# Search among point defects in crystals that contain silicon for a target substitution energy

This search looked among 13 point defects in crystals that contain silicon for one with a substitution energy of 2.986 eV, within 0.200 eV, calculating one candidate after another with PBEsol in GPAW. Each candidate's change in volume per atom, known from previous calculations, is shown in the table below.

<table>
<tr><th>candidate</th><th>crystal structure</th><th>defect</th><th>change in volume (%)</th></tr>
<tr><td>Si3Ge2Sn</td><td>P3m1</td><td>P-doped, cell of 36 atoms</td><td>-0.382</td></tr>
<tr><td>Si3Ge12Sn</td><td>Pm</td><td>In-doped, cell of 32 atoms</td><td>1.294</td></tr>
<tr><td>Si3GeC4</td><td>P3m1</td><td>N-doped, cell of 32 atoms</td><td>-0.482</td></tr>
<tr><td>Si11Ge5</td><td>Pm</td><td>Ga-doped, cell of 32 atoms</td><td>0.099</td></tr>
<tr><td>Si2Ge3Sn</td><td>Cm</td><td>Ga-doped, cell of 24 atoms</td><td>-2.115</td></tr>
<tr><td>NiSi2</td><td>fluorite</td><td>As-doped, cell of 24 atoms</td><td>1.722</td></tr>
<tr><td>V6GaSi</td><td>Pm-3</td><td>Ge-doped, cell of 32 atoms</td><td>-0.174</td></tr>
<tr><td>Si3N4</td><td>P6_3/m</td><td>Ce-doped, cell of 28 atoms</td><td>6.306</td></tr>
<tr><td>SrSi2</td><td>P4_132</td><td>Ba-doped, cell of 48 atoms</td><td>0.552</td></tr>
<tr><td>Si2GeC</td><td>P-4m2</td><td>P-doped, cell of 32 atoms</td><td>-1.198</td></tr>
<tr><td>TiSiC2</td><td>P3m1</td><td>N-doped, cell of 48 atoms</td><td>-0.388</td></tr>
<tr><td>Si2GeN4</td><td>P2_1/m</td><td>C-doped, cell of 28 atoms</td><td>1.217</td></tr>
<tr><td>TiSi3O8</td><td>Immm</td><td>N-doped, cell of 36 atoms</td><td>0.686</td></tr>
</table>

The choice was guided by earlier results for point defects in crystals that contain silicon, in which a larger change in volume per atom mostly went with a higher substitution energy. P-doped Si3Ge2Sn came first and gave a substitution energy of 0.499 eV. Since the value fell short of the target, As-doped NiSi2, with its larger change in volume per atom of 1.722 %, was taken next, giving 0.840 eV. The result was too low. Next came Ce-doped Si3N4, with a larger change in volume per atom of 6.306 %, which gave 2.907 eV. This was the crystal that was sought, and the search stopped after three runs.